PET-OMat-S calculations in UPET are run on 15 crystals of space group C2 that contain arsenic, one at a time, until one shows a density of 10.75 g/cm³ within 0.30 g/cm³.

The table lists the known mean atomic mass of every candidate.

```
candidate       mean atomic mass (u)
LiScAs2O7                         29
Nb4AsP3                           67
Co6AsP                            57
TaGaAs                           109
K4Na4SiGe3As8                     55
TaAlAs                            94
Cd2Sn2As3P                        90
TaInAs                           124
Al7As4P3                          42
Zn2Si2As3P                        55
Mg2Hg2GePb3As8                   109
Li4VAsO6                          21
ZnSiSbAs                          73
AlGa2In3As6                       80
Cd2Ge2Bi2AsP                     112
```

Among crystals of space group C2 that contain arsenic, a higher mean atomic mass has mostly gone with a higher density in earlier results, and the search uses this.

1. The first candidate is Mg2Hg2GePb3As8, with a density of 6.11 g/cm³.
2. This is too low, so the next candidate has a higher mean atomic mass: TaInAs, at 124 u. It gives 10.48 g/cm³.

This crystal is the match, and the search concludes.